La2SO2 (P-3m1): which biaxial strain in the (0001) plane gives a minimum direct gap of 3.521 eV, to within 0.005 eV? Calculations with PBE+D3(BJ) in SIESTA should answer this. We are restricted to 0, +0.8, +1.6 and +2.4 %. Any other setting cannot be run.

Run 1, at +0.8 %, gives 3.460 eV. The value is too low, but a single run gives no direction. Tried +1.6 % next and got 3.497 eV.

A straight line through the last two runs reaches the target at about +2.12 %. Nearest available setting is +2.4 %, which gives 3.519 eV. This is close enough to 3.521 eV, so the search ends here, after three runs.